**Selecting among crystals that contain magnesium by longitudinal speed of sound**

Calculations with UPET at the PET-OMAD-S level are applied to 10 crystals that contain magnesium, one at a time, to find a crystal whose longitudinal speed of sound is 4.0 km/s within 0.2 km/s.

The table below lists the volume per atom of each candidate, taken from earlier calculations.

| candidate | structure | volume per atom (Å³) |
|---|---|---|
| MgCO3 | R-3c | 9.307 |
| MgCdTe2 | Cm | 33.801 |
| Mg2ZnHgTe4 | Cm | 32.256 |
| MgZr2IN3 | P4/mmm | 15.107 |
| Mg5Ge3H | I4/mcm | 17.374 |
| MgCd2Hg3S6 | Cm | 24.613 |
| Mg2CdSeS2 | Cmc2_1 | 24.329 |
| Mg5Al3 | Amm2 | 19.684 |
| MgGa2GeN4 | I-4 | 11.549 |
| Mg4Te2SeS | P1 | 28.450 |

Earlier results for crystals that contain magnesium point to a common trend: where the volume per atom is larger, the longitudinal speed of sound is mostly lower. This relation guided the choice of candidates.

The first calculation, for Mg5Ge3H, returns 5.1 km/s. Too high a result leads next to Mg2CdSeS2, whose volume per atom of 24.329 Å³ is larger, and the calculation gives 4.7 km/s. The value lies above the target, which points to a candidate whose volume per atom is larger. For Mg4Te2SeS, with 28.450 Å³, the result is 4.1 km/s. As this result meets the target within the tolerance, this crystal is the one being looked for, and the search was complete after three runs.